Our aim is a crystal with a density of 4.2 g/cm³, within 0.4 g/cm³, among 15 crystals of space group P6_3/mmc. We calculate candidates one after the other with PBEsol in VASP. Each candidate comes with a known mean atomic mass, listed below.

| candidate | mean atomic mass (u) |
|---|---|
| PtS2 | 86 |
| Ni2Si | 48 |
| KCl | 37 |
| Ti3AlC2 | 32 |
| Hg | 201 |
| Ge2Sn | 88 |
| PbS | 120 |
| Hf2B | 123 |
| Tl | 204 |
| ZnO | 41 |
| In | 115 |
| Sc2In | 68 |
| CsTlO2 | 92 |
| BaS | 85 |
| ScHO2 | 19 |

For crystals of space group P6_3/mmc, earlier results show that the density mostly rises with the mean atomic mass, with a higher mean atomic mass giving a higher density. This steers the search.

We start with In, which gives 7.5 g/cm³. Too high. We therefore turn to Sc2In, whose mean atomic mass is lower at 68 u, and obtain 5.1 g/cm³. By linear estimate from the last two results, the target lies near a mean atomic mass of 50 u. The closest remaining candidate, Ni2Si at 48 u, gives 7.6 g/cm³. Ni2Si does not follow the rule of thumb: its result moves away from the target. Other factors besides mean atomic mass play a part, and we keep searching. We are above the target and move to a lower mean atomic mass: ScHO2, at 19 u, yields 3.3 g/cm³. A linear estimate from the last two results suggests a mean atomic mass of roughly 25 u. The closest remaining candidate is Ti3AlC2, with 32 u, whose calculation yielded 4.3 g/cm³. This crystal is the one the search looks for, so it ends here.